To find the pressure at which the volume per atom of CuScO2 (R-3m) comes to 12.34 Å³ within 0.02 Å³, we ran rigid-ion Morse calculations in LAMMPS. Runs were only possible at 0, 1.5, 3, 4.5 and 6 GPa.

The first run, at 0 GPa, gave 12.72 Å³. Because pressure lowers the volume per atom and the last result was too high, the next setting followed directly: 3 GPa. Its run gave 12.47 Å³. The last two runs, joined by a straight line, pointed to about 4.6 GPa. The next run was at 4.5 GPa, the nearest available setting, and gave 12.35 Å³. It lay within the tolerance, and the search stopped there.

The following table lists the runs in the order in which they were done.

```
pressure (GPa)	volume per atom (Å³)
0	12.72
3	12.47
4.5	12.35
```